To find which of 11 crystals that contain sodium has a maximum zone-centre phonon frequency without LO shift of 442 cm⁻¹ within 10 cm⁻¹, I calculated the maximum zone-centre phonon frequency without LO shift for one candidate at a time with PET-OMat-S in UPET 0.3.1.

Here are the candidates with their mean atomic mass, which is known beforehand.

| candidate | structure | mean atomic mass (u) |
|---|---|---|
| BaNa2BrN | P4/mmm | 55.4 |
| NaBiS2 | R-3m | 74.0 |
| NaZnSb | P4/nmm | 70.0 |
| NaSi2 | P4_132 | 26.4 |
| Na2MgSn | P6_3/mmc | 47.2 |
| Na2CuCl3 | P-3m1 | 36.0 |
| RbNaSn2I6 | P4/mmm | 110.7 |
| Na9Si4 | P6_3/mmc | 24.6 |
| NaHgSb | P4/nmm | 115.1 |
| NaSb | Fd-3m | 72.4 |
| NaAu2 | P6/mmm | 139.0 |

Earlier results for crystals that contain sodium show that those with a higher mean atomic mass mostly have a lower maximum zone-centre phonon frequency without LO shift. That is a useful guide when choosing the next candidate. Starting with NaZnSb, the result is 171 cm⁻¹. To bring the value up, the next candidate needs a lower mean atomic mass. That is NaSi2, with 26.4 u, which gives 436 cm⁻¹. So this crystal is the one, found after two runs.